**Finding which of the crystals with the wurtzite structure reach a wanted minimum optical phonon frequency**

A minimum optical phonon frequency of 64.21 cm⁻¹, within 8.00 cm⁻¹, is the target. The 16 candidates are crystals with the wurtzite structure, and each is calculated individually with PET-OMat-S in UPET 0.3.1.

For each candidate, the mean nearest-neighbour distance is available from earlier calculations. The table that follows gives these values.

```
candidate,mean nearest-neighbour distance (Å)
BAs,2.08
ZnTe,2.68
AgCl,2.61
InBi,2.97
LiCl,2.38
ZnSe,2.49
CuO,1.95
MgO,1.99
MgS,2.46
GaN,1.97
AlN,1.90
LiBr,2.55
ZnO,2.00
GaSb,2.69
AcN,2.54
SiC,1.89
```

Within crystals with the wurtzite structure, earlier results show a trend. Those whose mean nearest-neighbour distance is larger mostly have a minimum optical phonon frequency that is lower. This trend guides which candidate is taken next.

The first calculation is for AlN. It yields a minimum optical phonon frequency of 232.66 cm⁻¹.

The result is above the target. The next candidate, GaSb, has a larger mean nearest-neighbour distance of 2.69 Å and gives 39.82 cm⁻¹.

Line through the last two results: mean nearest-neighbour distance ≈ 2.59 Å. Nearest candidate left is AgCl at 2.61 Å. It gives 25.52 cm⁻¹.

With AgCl, the search moved away from the target despite the rule of thumb. The mean nearest-neighbour distance is only part of the picture. Being below the target, this calls for a candidate with a smaller mean nearest-neighbour distance. MgS, at 2.46 Å, gives 86.95 cm⁻¹.

A straight line through the last two points indicates a mean nearest-neighbour distance of about 2.52 Å, and AcN, whose mean nearest-neighbour distance of 2.54 Å is the nearest among the rest, returns 61.05 cm⁻¹.

This value is within the tolerance. The search thus ends after five runs with this crystal.